The task is to find which of 14 crystals that contain gold has an elastic constant C44 of 30.2 GPa, within 2.0 GPa. The elastic constant C44 is calculated for one candidate at a time with WC in SIESTA.

The table below lists the formation energy of the candidates, taken from previous calculations.

\begin{tabular}{lrr}
\hline
candidate & structure & formation energy (eV/atom) \\
\hline
Zn3Au & P-6m2 & -0.0777 \\
InAu & NiAs type & -0.1407 \\
FeAu3 & Cu3Au type & 0.2233 \\
CuAu3 & Cu3Au type & -0.0107 \\
Ag3Au & Cu3Au type & -0.0448 \\
NaAuCl2 & P4/mmm & -1.0097 \\
MgAuF3 & cubic perovskite & -2.1870 \\
BaAu2O2 & I4\_1/amd & -1.1937 \\
Al2Au & antifluorite & -0.4651 \\
AgAu3 & Cu3Au type & -0.0474 \\
AuSn & NiAs type & -0.1257 \\
NiAu3 & Cu3Au type & 0.1516 \\
Cs2AuBiBr6 & P4/mmm & -1.2369 \\
CuAuI2 & P3m1 & -0.0462 \\
\hline
\end{tabular}

The choice is guided by a trend seen in earlier results for crystals that contain gold: where the formation energy is higher, the elastic constant C44 is mostly higher as well.

Starting with CuAu3, the result was 70.7 GPa.

The value lies above the target. The next calculation was for BaAu2O2, which has a lower formation energy (-1.1937 eV/atom), and the result was 9.8 GPa.

Drawing a straight line through the previous two results pointed to a formation energy of about -0.7974 eV/atom. Among those left, NaAuCl2 (-1.0097 eV/atom) was closest. Its result was 3.7 GPa.

For NaAuCl2, the result moved in the wrong direction. This shows that the formation energy is not all that matters. The search continues with the remaining candidates. As the value is too low, the search moved to a higher formation energy, choosing AuSn (-0.1257 eV/atom). The calculation gave 30.2 GPa.

This identifies the crystal in question, and no further candidates were examined.